Calculations with PBE in the unnamed plane-wave code are used to determine the strain along [110] under uniaxial stress at which the maximum zone-centre phonon frequency without LO shift of ZrSO (P4/nmm) equals 594 cm⁻¹, within 2 cm⁻¹. Runs can be performed at -3, -2, -1 and 0 %, and at no other setting.

A first calculation at 0 % gives 550 cm⁻¹.

The first run used the extreme setting at one end of the available range, and its value was already too low. Only settings on one side of it could therefore raise the value, and the next run used -2 %, which gave 579 cm⁻¹.

Linear estimation from the last two runs places the target near -3.0 %. The closest available setting, -3 %, gives 595 cm⁻¹.

The deviation from the target is within the tolerance. The search therefore ends.